Here the question is which of 14 crystals that contain lutetium reaches a minimum direct gap of 5.583 eV within 0.200 eV, answered by calculating one candidate at a time with HSE06 in VASP. Before these calculations, the structures had been relaxed with PBEsol. For each candidate, the known mean atomic mass is given in the following table.

```
candidate,structure,mean atomic mass (u)
LuNbO4,P2_1,55
LuYSi2O7,C2,39
LuY2ScO6,P-6m2,49
LuScAl2O6,Imm2,37
LuAl2InO6,Cm,44
LuCuIN,P3m1,95
Lu3Te3N,P-62m,132
LaLuAl2O6,P-3m1,46
LuPO4,I4_1/amd,45
LuCuNCl,P3m1,72
LuAl2BiO6,P4/mmm,53
Lu2YScO6,R32,58
LuVO4,I4_1/amd,48
Lu2Zr2O7,Fd-3m,59
```

Since, for crystals that contain lutetium, a higher mean atomic mass has mostly been found together with a smaller minimum direct gap, this trend served as a guide for the choice. First in line is LuNbO4, yielding 4.350 eV. Since the value falls short, a candidate with a lower mean atomic mass comes next. That is LuScAl2O6 (37 u), which gives 5.635 eV. Because this result lies within the tolerance, this crystal is the one sought, identified after two runs.